**Finding the strain along [0001] under uniaxial stress that gives MoSeS (P-3m1) a prescribed band gap**

At what strain along [0001] under uniaxial stress does the band gap of MoSeS (P-3m1) come to 0.76 eV? A result within 0.02 eV is accepted, and each run is made with PBE+D3(BJ) in GPAW. Only a limited set of settings is available for the calculations, namely 0, +1.5, +3 and +4.5 %.

The search is begun at +3 %, where 0.73 eV is found. This is too low, and from a single run the direction of the next step cannot be known. A second run is therefore made at +4.5 %, giving 0.81 eV. No setting meets the tolerance. The neighbouring settings +3 % and +4.5 % give results on either side of 0.76 eV, and the nearer of them, from +3 %, is 0.73 eV. Linear interpolation between the two places the target at about +3.6 %.